Screening oxygen-doped crystals that contain nitrogen for maximum gap near the Fermi level

Among 11 oxygen-doped crystals that contain nitrogen, one with a maximum gap near the Fermi level of 1.9 eV within 0.1 eV is sought. Candidates are calculated one after another using PBEsol in Quantum ESPRESSO 7.5. Earlier calculations give the distance to the site's neighbours of each candidate, as listed in the following table.

```
candidate  crystal structure                                                                defect  mean distance to neighbours (Å)
AlN                rock salt                                             O-doped, cell of 32 atoms                            2.095
ScIn5N6                   R3                                             O-doped, cell of 24 atoms                            2.200
Ge3N4                  Fd-3m                                             O-doped, cell of 28 atoms                            2.066
YSc2AlN4                  Cm                                             O-doped, cell of 32 atoms                            2.291
Si3N4                  I-43d                                             O-doped, cell of 28 atoms                            1.820
BaSrBrN                  R3m                                             O-doped, cell of 28 atoms                            2.702
GaAlN2                 P-4m2                                             O-doped, cell of 32 atoms                            1.992
Ga3InN4                 P3m1                                             O-doped, cell of 32 atoms                            2.095
AlGa5N6                   Cm                                             O-doped, cell of 36 atoms                            2.007
GaN                 wurtzite  O-doped, −0.75% biaxial strain in the (0001) plane, cell of 36 atoms                            2.010
ScInN2                  R-3m                                             O-doped, cell of 28 atoms                            2.334
```

Earlier calculations on oxygen-doped crystals that contain nitrogen indicate that distance to the site's neighbours and maximum gap near the Fermi level mostly move in opposite directions: a larger distance to the site's neighbours usually accompanies a smaller maximum gap near the Fermi level. The candidates are chosen accordingly.

The search begins with O-doped GaAlN2, whose maximum gap near the Fermi level comes out as 2.4 eV.

The value lies above the target. The search therefore moves to O-doped AlN, with a larger distance to the site's neighbours of 2.095 Å, and obtains 4.2 eV.

The result for O-doped AlN moved away from the target, contrary to the rule of thumb, so the distance to the site's neighbours does not determine the outcome alone. The search continues. A result above the target calls for a crystal with a larger distance to the site's neighbours. The next candidate, O-doped BaSrBrN (2.702 Å), gives 1.4 eV.

Since the result is too low, O-doped ScInN2 is chosen next for its smaller distance to the site's neighbours (2.334 Å). Its calculation yields 2.0 eV.

After four runs, the search ends with O-doped ScInN2, whose value of 2.0 eV meets the target.